The question here is which of 13 point defects in crystals that contain sulfur has a change in volume per atom of −0.957 % to within 0.100 %. We calculate the change in volume per atom candidate by candidate with PBE+D3(BJ), using GPAW.

The distance to the site's neighbours of each candidate is known from earlier calculations and is listed below.

| candidate | crystal structure | defect | mean distance to neighbours (Å) |
|---|---|---|---|
| SnSeS | P-3m1 | 12.5% Ta, −0.8% biaxial strain in the (0001) plane | 2.55 |
| GaInS2 | P-3m1 | 6.25% As | 2.43 |
| Pt2Se3S | P3m1 | 16.7% I | 2.78 |
| Mo2Te2SeS | P3m1 | Bi-doped, cell of 24 atoms | 2.81 |
| W2SeS3 | P3m1 | 8.33% P | 2.41 |
| NbWSe2S2 | P-6m2 | Mo-doped, cell of 24 atoms | 2.44 |
| Mo2SeS3 | P3m1 | Br-doped, cell of 24 atoms | 2.60 |
| Hf4TeSe6S | Pm | Br-doped, cell of 24 atoms | 2.79 |
| TiSnS4 | C2/m | 25% Ga | 2.48 |
| ReMo3S8 | Pmm2 | 6.25% Cl | 2.50 |
| WMoS4 | R3m | As-doped, +1% biaxial strain in the (0001) plane, cell of 24 atoms | 2.54 |
| VWMo2S8 | Pmm2 | 12.5% As | 2.60 |
| Pt3Se5S | P3m1 | 5% Cl | 2.57 |

For point defects in crystals that contain sulfur, earlier results indicate that the change in volume per atom is mostly larger where the distance to the site's neighbours is larger. We rely on this when choosing candidates. We begin with Bi-doped Mo2Te2SeS, whose change in volume per atom comes out at 2.585 %. The value lies above the target, so we move to As-doped WMoS4, whose smaller distance to the site's neighbours of 2.54 Å should help. It gives −1.651 %. A straight line through the last two results puts the target at a distance to the site's neighbours of about 2.58 Å. Of the candidates left, Pt3Se5S with 5% Cl comes nearest, with 2.57 Å, and it gives 0.462 %. The last two results, joined by a straight line, suggest a distance to the site's neighbours of about 2.55 Å. Among the remaining crystals, SnSeS with 12.5% Ta with 2.55 Å is closest. Its result is −0.222 %. None of the candidates left untried has a distance to the site's neighbours between 2.54 Å and 2.55 Å, which is where the results and the search rule place the crystal we want. We therefore close the search without a match. Of all the crystals computed, As-doped WMoS4 came nearest, at −1.651 %.